This entry searches 9 gallium vacancies for a defect formation energy of 1.56 eV, allowing a deviation of 0.20 eV. Each candidate is calculated separately with SevenNet-l3i5+D3(BJ) in SevenNet 0.13.0. Previous calculations have established the outward shift of the neighbours of all candidates. The values are collected in the table that follows.

| candidate | crystal structure | defect | mean outward shift of neighbours (Å) |
|---|---|---|---|
| GaAlP2 | P-4m2 | Ga vacancy, cell of 31 atoms | -0.2 |
| GaAs | zinc blende | Ga vacancy, cell of 31 atoms | -0.3 |
| GaAlN2 | P4/mmm | Ga vacancy, +0.8% biaxial strain in the (001) plane, cell of 31 atoms | 0.1 |
| GaInSe2 | P-3m1 | Ga vacancy, cell of 31 atoms | -0.6 |
| Ga6Sb2As3P | Pmm2 | Ga vacancy (site 3 of 6), cell of 23 atoms | -0.3 |
| Al2Ga5InN8 | I-4m2 | Ga vacancy (site 1 of 2), cell of 31 atoms | 0.2 |
| GaInSeS | – | Ga vacancy, sheet, cell of 35 atoms | -0.6 |
| AlGaInN3 | P3m1 | Ga vacancy (site 1 of 2), cell of 35 atoms | 0.3 |
| AlGaO3 | R3 | Ga vacancy (6-fold site), cell of 39 atoms | 0.1 |

Among gallium vacancies, a larger outward shift of the neighbours has generally gone together with a higher defect formation energy in earlier results, and the search makes use of this. The Ga vacancy in AlGaInN3 is calculated first and gives 7.43 eV. The value lies above the target. The search therefore turns to the Ga vacancy in GaAs, whose outward shift of the neighbours of -0.3 Å is smaller, and obtains 2.12 eV. This is too high, so a crystal with a smaller outward shift of the neighbours is taken next: the Ga vacancy in GaInSe2, whose outward shift of the neighbours is -0.6 Å. It gives 1.48 eV. The search thus ends with this crystal, whose value matches the target of 1.56 eV within the tolerance.